Matching a target ionisation energy within films with (11-20) faces

The search covers 10 films with (11-20) faces. The goal is an ionisation energy of 3.9 eV within 0.1 eV, calculated for each candidate in turn with PBEsol in VASP. We start from known values. The next table gives the mean nearest-neighbour distance of each candidate from earlier work.

\begin{tabular}{lrrr}
\hline
candidate & crystal structure & film & mean nearest-neighbour distance (Å) \\
\hline
B10Sb2P3N5(11-20) & – & 7 Å, Sb at the surface & 1.65 \\
AlB3N4(11-20) & P3m1 & 5.4 Å & 1.47 \\
InAgTeS(11-20) & R3m & 4.0 Å & 2.41 \\
SrCd2Sb2(11-20) & P-3m1 & 9.4 Å & 2.92 \\
KHgSb(11-20) & P6\_3/mmc & 9.6 Å & 2.94 \\
Pb2SeS(11-20) & P3m1 & 10.1 Å & 2.75 \\
Al3In2As5(11-20) & R3m & 8.3 Å & 2.48 \\
Zn3HgS4(11-20) & P3m1 & 7.7 Å & 2.30 \\
In2PN(11-20) & R3m & 3.8 Å & 2.17 \\
SrZn2SbAs(11-20) & P3m1 & 4.3 Å & 2.62 \\
\hline
\end{tabular}

Among films with (11-20) faces, those with a larger mean nearest-neighbour distance mostly have a lower ionisation energy in earlier results, and this guides our choice.

You start with B10Sb2P3N5(11-20), which gives 4.5 eV.

That is too high, so the next candidate has a larger mean nearest-neighbour distance: In2PN(11-20), with 2.17 Å. It gives 5.4 eV.

The result for In2PN(11-20) moves away from the target, against the rule of thumb, so the mean nearest-neighbour distance is not all that counts. The search continues. Since the value exceeds the target, KHgSb(11-20) comes next, with a larger mean nearest-neighbour distance of 2.94 Å. It gives 3.9 eV.

That matches the target of 3.9 eV, and the search ends after three runs.